Goal: one of 9 crystals of space group I-4m2 with a formation energy of -0.707 eV/atom, within 0.030 eV/atom. Candidates are calculated singly with LDA in CP2K 2026.2.

Earlier calculations provide the mean nearest-neighbour distance for all candidates, as follows.

| candidate | mean nearest-neighbour distance (Å) |
|---|---|
| AlIn2SbN2 | 2.192 |
| Hg5TeSe4 | 2.656 |
| AlIn2SbAs2 | 2.578 |
| AlIn2SbP2 | 2.508 |
| GaIn2Sb2As | 2.640 |
| GeSb2Te4 | 2.960 |
| Zn5TeSe2S2 | 2.390 |
| GeSn | 2.804 |
| Ti2Al3N3O4 | 1.900 |

I choose the next candidate using a trend seen earlier for crystals of space group I-4m2: where the mean nearest-neighbour distance is larger, the formation energy is mostly higher as well.

1. For Ti2Al3N3O4, the first candidate, the formation energy comes out as -1.712 eV/atom.
2. The result is below the target. Next is AlIn2SbP2, with a larger mean nearest-neighbour distance of 2.508 Å, which gives -0.239 eV/atom.
3. A straight line through the last two results puts the target at a mean nearest-neighbour distance of about 2.315 Å. Of the candidates left, Zn5TeSe2S2 comes nearest, with 2.390 Å, and it gives -0.706 eV/atom.

This is the crystal I was looking for, so the search ends here.